# Screening crystals that contain bismuth for a given electronic permittivity

Which of 9 crystals that contain bismuth has an electronic permittivity of 7.5, within 0.2? To answer this, I calculated the electronic permittivity of one candidate after another with LDA in VASP. The table below gives the band gap of every candidate, taken from earlier calculations.

| candidate | structure | band gap (eV) |
|---|---|---|
| LiBiF4 | R-3m | 4.158 |
| K2SnBi2S6 | P-31m | 1.000 |
| NaBiF4 | R-3m | 4.440 |
| AgBiF4 | R-3m | 2.116 |
| K2SnBiAsS6 | P3 | 1.294 |
| LaScAlBiO6 | R3 | 2.934 |
| LaAl2BiO6 | R32 | 2.754 |
| SnPbBi2O6 | R3 | 2.042 |
| ScAlBi2O6 | R3 | 2.912 |

For crystals that contain bismuth, earlier calculations show that the electronic permittivity mostly falls as the band gap rises: a larger band gap usually comes with a lower electronic permittivity. This guided my choice.

1. For the first candidate, ScAlBi2O6, the calculation gives 6.3.
2. Since the result falls short of the target, the next candidate has a smaller band gap. I took AgBiF4 (2.116 eV) and obtained 3.6.
3. Against the rule of thumb, AgBiF4 moved the result away from the target. The band gap evidently does not determine the outcome alone, and the search continued. To raise the result, I turned to K2SnBi2S6, which has a smaller band gap of 1.000 eV. Its result is 7.5.

The search therefore ends here, with this crystal as the one sought.